The task is to find, among 10 crystals of space group P3m1, one with a Debye temperature of 280 K to within 20 K. Candidates are calculated one by one with GFN1-xTB in tblite.

The following table gives, for each candidate, the volume per atom as found in earlier calculations.

```
candidate   volume per atom (Å³)
Si6GeSn5                   26.49
AlGa3In2P6                 23.24
Al5GaAs3P3                 21.71
Al2GaAs3                   22.43
Al3Ga3As5P                 22.59
GeSiC2                     11.80
Si3Ge3SnC                  20.76
GaIn5P6                    25.79
Si5PbC6                    12.16
AlB5As2P4                  13.89
```

Within crystals of space group P3m1, earlier work shows that a lower Debye temperature is mostly found together with a larger volume per atom, and candidates are chosen accordingly. The first candidate is GeSiC2, with a Debye temperature of 759 K. The value lies above the target, so Si6GeSn5, whose volume per atom of 26.49 Å³ is larger, is calculated next, giving 236 K. The straight line through the two most recent results meets the target at a volume per atom of about 25.25 Å³. Nearest of the rest is GaIn5P6, at 25.79 Å³, with a result of 279 K. That result is within the tolerance, and this crystal is therefore the one sought.